Among 11 crystals that contain aluminium, a crystal is sought whose density equals 7.5 g/cm³, within 0.1 g/cm³. Each candidate is calculated in turn with PBEsol in the unnamed plane-wave code. Known values of the mean atomic mass for all candidates appear in the table below.

```
candidate    structure  mean atomic mass (u)
Zr4Al2CN         P-3m1                    56
Al2GaInN4           P1                    37
Al3CoRu2          Cmmm                    57
AlGa3SbAs2P         Pm                    67
Al10WMo           P312                    46
Ti2AlN            R-3m                    34
Al2GaIn2N5         R3m                    42
AlGaBiN           Pmm2                    80
ScAlIn2N4           Cm                    45
Al5CoNi            R3m                    36
ZrHfAlN3          I4mm                    56
```

Previous results show a trend within crystals that contain aluminium: a higher mean atomic mass mostly goes with a higher density. The search uses this to choose.

Calculation begins with Al2GaIn2N5, which gives 5.6 g/cm³. This is too low, so a crystal with a higher mean atomic mass comes next: Al3CoRu2, whose mean atomic mass is 57 u. It gives 7.5 g/cm³. Since its value falls within the tolerance, this crystal is the one sought.